**Crystals that contain iodine: which one has the wanted Young's modulus**

We look for a Young's modulus of 42.75 GPa, within 1.00 GPa, among 13 crystals that contain iodine. One crystal is calculated at a time. The method is PET-MAD-S 1.6, and the program is UPET. Earlier calculations give the volume per atom for every candidate. They are listed here.

\begin{tabular}{lrr}
\hline
candidate & structure & volume per atom (Å³) \\
\hline
CuI & zinc blende & 27.15 \\
Ba2SbI & P4/mmm & 44.13 \\
Ag10P2S8ICl3 & Cm & 22.11 \\
Cs2TiWI6 & P-3m1 & 37.19 \\
Cs2Pb2I3Br3 & Pmc2\_1 & 42.58 \\
Cs2AuSbI6 & P4/mmm & 43.25 \\
NaCuAg2I4 & P-42m & 34.81 \\
CsSnI2Br & Pmmm & 43.81 \\
Cd2PI & R3m & 31.75 \\
ScV2IN2 & P-6m2 & 14.06 \\
MgScS2I & I-4m2 & 26.82 \\
Cs2Rb2PI & R-3m & 54.26 \\
RbBaI3 & Pnma & 47.23 \\
\hline
\end{tabular}

Earlier results for crystals that contain iodine show a trend. Those with a larger volume per atom mostly have a lower Young's modulus. This trend guides the choice of candidates. First, Cs2Rb2PI is calculated. It gives 8.18 GPa. The value falls short of the target. The search moves to a smaller volume per atom. Ba2SbI has 44.13 Å³ and gives 38.64 GPa. By a straight line through the last two results, the target lies near a volume per atom of 42.76 Å³. The next candidate is Cs2Pb2I3Br3, with 42.58 Å³. It gives 14.63 GPa. Cs2Pb2I3Br3 did not follow the tendency. Its result is further from the target. The volume per atom is not the whole story, and the search goes on. Since the result is too low, I moved to NaCuAg2I4, whose volume per atom is smaller at 34.81 Å³, and this gives 12.50 GPa. This goes against the rule of thumb. NaCuAg2I4 moved the result away from the target. Factors other than the volume per atom play a part. To bring the value up, the next candidate needed a smaller volume per atom, so I took CuI (27.15 Å³), which gave 42.56 GPa. The search is complete after five runs. This crystal meets the target.